On the choice of pressure that gives ZrNbSiGe (Pmm2) a desired density

We ask what pressure brings the density of ZrNbSiGe (Pmm2) to 7.296 g/cm³, allowing a deviation of 0.030 g/cm³. The answer is sought through calculations with LDA in VASP. It should be kept in mind that the available settings are restricted to 0, 3, 6 and 12 GPa, and no calculation can be performed between or beyond them.

We begin at 12 GPa, where the calculation gives 7.574 g/cm³. It is known that pressure raises the density. With the current value too high, this fixes the side on which the search must continue, and the run with 6 GPa returned 7.315 g/cm³. The result falls within the tolerance of the target, and the search is complete after two runs.